### Which of the crystals of two elements reaches a wanted density

Which of 10 crystals of two elements has a density of 3.70 g/cm³, within 0.30 g/cm³? I calculate the density with WC in GPAW 26.7.0, one candidate at a time.

Below, the candidates are listed with their known mean atomic mass.

| candidate | structure | mean atomic mass (u) |
|---|---|---|
| InN | zinc blende | 64 |
| TiAl | P4/nmm | 37 |
| GaAs | wurtzite | 72 |
| RuSi | P2_13 | 65 |
| ZrSe2 | fluorite | 83 |
| HfC | rock salt | 95 |
| MgO | rock salt | 20 |
| TaC | zinc blende | 96 |
| In2Si | antifluorite | 86 |
| GaSb | wurtzite | 96 |

My choice was guided by earlier results for crystals of two elements. In these, a higher mean atomic mass mostly comes with a higher density.

I start with In2Si, whose density comes out at 5.83 g/cm³. Too high, so next comes GaAs with a lower mean atomic mass of 72 u, giving 5.22 g/cm³. A linear estimate gives a mean atomic mass of about 37 u. The nearest remaining candidate is TiAl with 37 u, and its result is 3.85 g/cm³. This crystal meets the target of 3.70 g/cm³, which ends the search.